As (single layer): the strain along the line at right angles to a shortest lattice vector under uniaxial stress required for a specified minimum direct gap

Calculations with HSE06 in VASP were used to establish the strain along the line at right angles to a shortest lattice vector under uniaxial stress at which As (single layer) attained a minimum direct gap of 0.82 eV, with a tolerance of 0.02 eV. Prior to these calculations, the structures were relaxed with PBEsol. The grid of settings comprised 0, +1, +2 and +3 % only.

The search began at 0 %, where the value was 0.68 eV. A value that was too low came from the first run, which used an extreme setting. The remaining settings all lay on one side, so +1 % was taken next, with a result of 0.81 eV. The value was within the tolerance, and the search was complete after two runs.